# Identification among crystals with the rock-salt structure of a crystal with a given Fermi velocity

The question addressed here is which of 8 crystals with the rock-salt structure reaches a Fermi velocity of 13.086 ×10⁵ m/s, with a tolerance of 0.300 ×10⁵ m/s. It is answered by calculating the Fermi velocity with WC in PySCF, candidate by candidate. Relaxation of the crystal structures had been carried out beforehand with PBE. The mean atomic mass of each candidate is already known and is listed below.

```
candidate  mean atomic mass (u)
HoTe                        146
TmN                          91
HoS                          98
SiSn                         73
HoP                          98
TbS                          95
TbN                          86
NbN                          53
```

Among crystals with the rock-salt structure, earlier results indicate that a higher mean atomic mass mostly goes with a lower Fermi velocity. The choice of candidates follows this trend.

The first candidate is HoS, whose Fermi velocity comes out as 8.134 ×10⁵ m/s. Too low. The search turns to SiSn, whose mean atomic mass of 73 u is lower, and finds 12.979 ×10⁵ m/s. The result is within the tolerance, and the search ends with this crystal.